The question was at which strain along [010] under uniaxial stress the density of Pb3O4 (Pbam) reaches 9.461 g/cm³, within 0.010 g/cm³. It was answered by calculations with r2SCAN in the unnamed code. The answer has to be looked for among 0, +1.5, +3 and +4.5 %, since runs are possible at these settings only.

At 0 %, the first run gave 9.544 g/cm³. Because the result so far was too high and stretching a crystal usually lowers its density, +3 % was chosen next. It gave 9.370 g/cm³. A linear estimate from the last two runs puts the target at about +1.4 %, so the nearest setting available, +1.5 %, was used next. It gave 9.460 g/cm³. The target of 9.461 g/cm³ is met within the tolerance, so no further runs were needed.